The aim is the share of In replaced by Al at which the lattice parameter a of GaIn3N4 (Cm) comes to 12.0110 Å, within 0.0600 Å. The runs use PBE in the unnamed plane-wave code. Calculations are available only at 0, 33.3, 66.7 and 100 %.

At 100 %, the first run yields 11.5367 Å. The opening run, at an extreme setting, gave too low a value. That leaves settings on a single side. Next is 33.3 %, with a result of 12.3700 Å. The linear estimate from the last two runs is about 62 %. The closest setting available is 66.7 %, which gives 12.0525 Å. The result lies close enough to 12.0110 Å, within the tolerance, and the search is complete.